Finding the share of P replaced by As that gives AlP (zinc blende) the wanted volume per atom

We seek the share of P replaced by As at which AlP (zinc blende) attains a volume per atom of 21.508 Å³ to within 0.100 Å³, determining it through LDA calculations in Quantum ESPRESSO. In practice this question can only be addressed at 0, 25, 50, 75 and 100 %, since these are the only settings at which runs are possible.

The search begins at 75 %, where the result is 21.762 Å³. The result exceeds the target, but one run alone does not reveal which way to move, so a further calculation at 50 % follows and gives 21.169 Å³. No available setting satisfies the target of 21.508 Å³. The results for the adjacent settings 50 % and 75 % lie on either side of it without coming within the tolerance, and the nearer of them, 75 %, gives 21.762 Å³. Interpolating linearly between the two suggests that the target would be reached at about 64 %.